**Screening of crystals that contain sulfur for a given density**

Task: find which of 10 crystals that contain sulfur has a density of 3.793 g/cm³, within 0.200 g/cm³. The density is calculated for one candidate at a time with LAK in VASP. The known mean atomic mass of each candidate is listed below.

| candidate | mean atomic mass (u) |
|---|---|
| VWCS (R3m) | 70 |
| Pb2SeS (P4/nmm) | 131 |
| ZnCu2GeS4 (I-42m) | 49 |
| MgScS2I (I-4m2) | 52 |
| Zn3HgSe2S2 (P3m1) | 77 |
| BiPS4 (Cmcm) | 61 |
| MgCdS2 (R-3m) | 50 |
| BeS (zinc blende) | 21 |
| Zr6FeTeS (P-6) | 85 |
| InAgSeS (I2_12_12_1) | 83 |

The choice of candidates follows a trend seen earlier for crystals that contain sulfur. Where the mean atomic mass is higher, the density is mostly higher as well.

1. Starting with Zn3HgSe2S2, the calculated density is 5.415 g/cm³.
2. Above target. The next candidate, MgScS2I, has a lower mean atomic mass of 52 u and returns 3.156 g/cm³.
3. The last two results, joined by a straight line, point to a mean atomic mass of roughly 59 u. Next: BiPS4 (61 u), result 3.735 g/cm³.

The value agrees with 3.793 g/cm³ within tolerance, which identifies this crystal as the one being searched for.